## In2O3 (R-3c): setting the Debye temperature by share of In replaced by Sc

This brief seeks the share of In replaced by Sc that brings the Debye temperature of In2O3 (R-3c) to 675.25 K within 10.00 K, using PBE in the unnamed plane-wave code. No settings other than 0, 25, 50, 75 and 100 % are available for calculation.

First run: 411.54 K at 0 %. The search began at one end of the range, where the value came out too low. Moving to the only side left, 25 % gives 451.81 K. The last step went the right way but not far enough, so the next run is at 50 %. It gives 503.44 K. Not yet far enough, so the search continues to 75 %, which gives 573.12 K. That moved towards the target but fell short. Going further, to 100 %, gives 671.22 K. The result is close enough to the target, and no further runs are needed.